## Finding the biaxial strain in the (010) plane that gives SiSn3O8 (Pmmm) a set in-plane stress

LAMMPS calculations with rigid-ion Morse guide the search. The target is an in-plane stress of 3.96 GPa for SiSn3O8 (Pmmm), within 1.00 GPa. We vary the biaxial strain in the (010) plane. Only a fixed set of settings is available: -2, -1, +1 and +2 %.

The search starts at -1 %, with a result of -5.06 GPa.

Here more stretching needs more tensile stress. Our result is too low, so +1 % is the sensible next step. It yields 4.58 GPa. That is close enough to 3.96 GPa, and we stop here after two runs.